Which of 12 crystals that contain tellurium has a band gap of 0.681 eV, within 0.040 eV? We calculate the band gap with rSCAN in GPAW, one candidate after another. Before these calculations, the crystal structures are relaxed with r2SCAN+D3(BJ).

The mean atomic mass of each candidate is already known and appears in the following table.

| candidate | mean atomic mass (u) |
|---|---|
| Sc3SbTe4Se2 (Pm) | 92.50 |
| TaNbTe2SeS (P3m1) | 106.68 |
| GaTe (P6_3/mmc) | 98.66 |
| In2TeSe (P-6m2) | 109.05 |
| HfTe2 (CdI2 type) | 144.56 |
| Ga2TeSe (P6_3mc) | 86.50 |
| As2Te3 (C2/m) | 106.53 |
| Al8Te3Se3S2 (Pm) | 56.23 |
| Ga2TeSe (P-6m2) | 86.50 |
| GaInTe2 (P-6m2) | 109.94 |
| TaNbTe2S2 (P3m1) | 98.86 |
| SbAs3Te4Se2 (Pm) | 101.49 |

Earlier results for crystals that contain tellurium show that those with a higher mean atomic mass mostly have a smaller band gap. This guides the choice of candidates.

The search starts at In2TeSe, whose band gap is 0.364 eV.

This is too low, so we turn to a crystal with a lower mean atomic mass: Sc3SbTe4Se2, with 92.50 u, which gives 0.804 eV.

A linear estimate from the last two results places the target near a mean atomic mass of 97.13 u. The nearest remaining candidate is GaTe (98.66 u), which yields 0.506 eV.

None of the untried candidates has a mean atomic mass between 92.50 u and 98.66 u, the range in which the results so far and the search rule place the wanted crystal. The search therefore ends after three runs without finding it. The closest value belongs to Sc3SbTe4Se2, at 0.804 eV.